### Selecting from crystals of space group R3 by mean nearest-neighbour distance

We search 15 crystals of space group R3 for a mean nearest-neighbour distance of 2.69 Å. The tolerance is 0.02 Å. Candidates are calculated one after the other with r2SCAN in VASP. We already know the mean atomic mass of all candidates. The table shows it.

```json
[
  {"candidate": "MgBe4Au3", "mean atomic mass (u)": 81},
  {"candidate": "Pd4Sb4Te3Se", "mean atomic mass (u)": 115},
  {"candidate": "Si5Sn3", "mean atomic mass (u)": 62},
  {"candidate": "SiGe4Sn3", "mean atomic mass (u)": 84},
  {"candidate": "Al2Ga3InN6", "mean atomic mass (u)": 38},
  {"candidate": "Co4Se3S5", "mean atomic mass (u)": 53},
  {"candidate": "ScAlGa2O6", "mean atomic mass (u)": 31},
  {"candidate": "MgCdSn2O6", "mean atomic mass (u)": 47},
  {"candidate": "YAl2GaO6", "mean atomic mass (u)": 31},
  {"candidate": "Li2TaBiO6", "mean atomic mass (u)": 50},
  {"candidate": "ZnCdSi2O6", "mean atomic mass (u)": 33},
  {"candidate": "Ag3SCl", "mean atomic mass (u)": 78},
  {"candidate": "YAlIn2O6", "mean atomic mass (u)": 44},
  {"candidate": "GaCuSn2O6", "mean atomic mass (u)": 47},
  {"candidate": "Al7As6P", "mean atomic mass (u)": 48}
]
```

For crystals of space group R3, mean atomic mass and mean nearest-neighbour distance mostly rise together in earlier results. A higher mean atomic mass therefore suggests a larger mean nearest-neighbour distance. We start with ZnCdSi2O6. It gives 1.84 Å. Since the value is too low, we try Pd4Sb4Te3Se. Its mean atomic mass of 115 u is higher. The result is 2.70 Å. This crystal matches the target of 2.69 Å. No further candidates are needed.